This search looked for the strain along [100] under uniaxial stress that brought the mean nearest-neighbour distance of AlCuTe2 (I-42d) to 2.6098 Å, within 0.0005 Å, using HSE06 calculations in VASP 6.6.1. No runs were possible at settings other than -1.6, -0.8, 0, +0.8 and +1.6 %.

The starting point was 0 %, where the value came out as 2.6111 Å. At this point the result was too high. It is known that stretching a crystal usually moves its atoms apart, so the search moved to −0.8 %. This gave 2.6095 Å. That value was close enough to 2.6098 Å, and the search stopped there, having taken two runs.